Finding a crystal of a chosen effective electron mass among crystals of three elements

The 14 candidates are crystals of three elements, and the aim is an effective electron mass of 0.565 mₑ within 0.040 mₑ. Calculations use RPBE in SIESTA, one candidate per run. The crystal structures had been relaxed with a different method, PBEsol, before these calculations. Earlier calculations give the following values of minimum direct gap for the candidates.

```
candidate  structure  minimum direct gap (eV)
AlInO3           R3c                    2.576
AlInO3            Cc                    2.495
ZnSnO3           R-3                    1.808
LuAlO3         P-3m1                    3.220
LiAsO3          R-3c                    2.578
Si3GeO8           P3                    5.020
Al4SiO8         C2/m                    4.774
GaIn3O6           R3                    1.659
Ge3CO8            C2                    3.551
SnSiO4          P2_1                    2.694
SrZrO3      P6_3/mmc                    3.392
Al5In2As7      I-4m2                    1.391
LuScO3         P-3m1                    3.996
Al5InN6         P3m1                    1.634
```

Earlier results for crystals of three elements show that those with a larger minimum direct gap mostly have a larger effective electron mass. This was used to guide the choice.

For Al5InN6, taken first, the effective electron mass is 0.409 mₑ. Too low. Next comes ZnSnO3, whose minimum direct gap is larger (1.808 eV). Result: 0.204 mₑ. For ZnSnO3, the result went the wrong way, contrary to expectation from the minimum direct gap. Other factors evidently play a part. The search is continued. To bring the result up, SnSiO4 is calculated next, with a larger minimum direct gap of 2.694 eV. It gives 0.580 mₑ. This crystal is the one sought, and the search ends.